Locating a target volume per atom for CuCl (wurtzite) by scanning the strain along [11-20] under uniaxial stress

The target is a volume per atom of 20.92 Å³ (within 0.01 Å³) for CuCl (wurtzite). Calculations with GFN1-xTB in tblite 0.8.0 locate the required strain along [11-20] under uniaxial stress. The accessible settings are limited to -3, -2, -1 and 0 %.

At −1 %, the initial calculation yields 20.87 Å³. At this stage the result is too low. It is known that stretching a crystal usually gives it more volume. The search therefore moves to 0 %, which yields 20.92 Å³. This lies within the tolerance of the target, so the search ends after two runs.